# Searching among crystals of three elements for a target mean nearest-neighbour distance

For a set of 10 crystals of three elements, the task is to find one with a mean nearest-neighbour distance of 2.423 Å, within 0.040 Å. Candidates are calculated one by one with rVV10 in the unnamed plane-wave code.

Below, the table lists the mean atomic mass of each candidate, which is already known.

| candidate | structure | mean atomic mass (u) |
|---|---|---|
| CrMoO6 | P2_1/m | 30.5 |
| Sr3PbO4 | Amm2 | 66.8 |
| GePbSe2 | R3m | 109.4 |
| SrCdO2 | P4/mmm | 58.0 |
| WMoO6 | Pmn2_1 | 47.0 |
| Ge2TeSe | Pmc2_1 | 88.0 |
| HfTiSe4 | C2/m | 90.4 |
| ZrSnSe4 | P-3m1 | 87.6 |
| Al2Ge2Te5 | P-3m1 | 93.0 |
| HfSnS4 | P-3m1 | 70.9 |

The next candidate was chosen using a trend from earlier results for crystals of three elements: a higher mean atomic mass mostly goes with a larger mean nearest-neighbour distance. We start with Sr3PbO4, which gives a mean nearest-neighbour distance of 2.532 Å. The value lies above the target. The next candidate, SrCdO2, has a lower mean atomic mass of 58.0 u and gives 2.481 Å. A linear estimate from the last two results points to a mean atomic mass of about 48.0 u. The closest remaining candidate is WMoO6, with 47.0 u, which gives 1.791 Å. We stopped after three runs because no untried candidate has a mean atomic mass between 47.0 u and 58.0 u. According to the results and the search rule, this is the range where the wanted crystal should lie. Among the computed crystals, SrCdO2 was closest, at 2.481 Å.